### Share of Ag replaced by Na as a means of setting the band gap of AgBr (rock salt)

We determine the share of Ag replaced by Na at which the band gap of AgBr (rock salt) reaches 2.393 eV to within 0.070 eV, using HSE06@PBE calculations performed with GPAW 26.7.0. Prior to these calculations, all structures had been relaxed using PBEsol. Calculations could be carried out only at 0, 50, 75 and 100 %.

We begin at 0 %, which gives 1.939 eV. A result that is too low at the outermost setting leaves only one direction open. The subsequent run therefore used 75 %, for which the value was 2.605 eV.

A straight line through the last two runs reaches the target at approximately 51 %. The nearest available setting, 50 %, gives 2.262 eV. Results for the neighbouring settings 50 % and 75 % lie on either side of the target of 2.393 eV, and neither is within the tolerance. The best available setting is thus 50 %, which gives 2.262 eV. Interpolating linearly between the two results yields an estimate of about 60 %.